**Search of crystals that contain magnesium for a set value of band gap**

Among 12 crystals that contain magnesium, one with a band gap of 3.4 eV is wanted, to within 0.1 eV. The band gap is obtained for each candidate in turn with PBEsol, using the unnamed plane-wave code. Values of the formation energy for all candidates, obtained in earlier calculations, are collected in the table below.

```
candidate     structure  formation energy (eV/atom)
MgZnCd3O5            Cm                     -1.4105
MgTa2SiO8            P2                     -2.8455
MgZn3Te4           P3m1                     -0.4907
Mg2TiGeSe6           R3                     -0.7994
BaMgAl3           I-4m2                     -0.2010
Mg2GeSnP4           I-4                     -0.2933
Mg4CdSe4S          Imm2                     -1.1097
Mg2AlInO5      P6_3/mmc                     -2.5124
MgGaInS4            R3m                     -0.7892
MgSe          rock salt                     -1.2636
MgHfN2             P3m1                     -1.4351
Mg4SiGeSn2N8         P1                     -0.6731
```

Among crystals that contain magnesium, a higher formation energy has mostly gone with a smaller band gap in earlier results, and the choice of candidates is guided by this.

Beginning with Mg2AlInO5, the result is 2.6 eV.

Since the result falls short of the target, MgTa2SiO8 is chosen next for its lower formation energy of -2.8455 eV/atom. Its value is 3.4 eV.

This is the crystal sought, as its value is close enough to 3.4 eV.